Goal: a uniaxial stress of 1.4 GPa for BaGa2H2 (P-3m1), within 0.1 GPa, by choosing the strain along [0001] under uniaxial stress. Method: PBEsol, run in GPAW. Only the settings -3, -1.5, +1.5 and +3 % are open to us.

The first run, at -1.5 %, gives -0.7 GPa.

At this point the value is too low. A known fact helps here: more stretching needs more tensile stress. It points the search toward +3 %. The value for +3 % is 1.4 GPa. This meets the target within the tolerance. The search took two runs.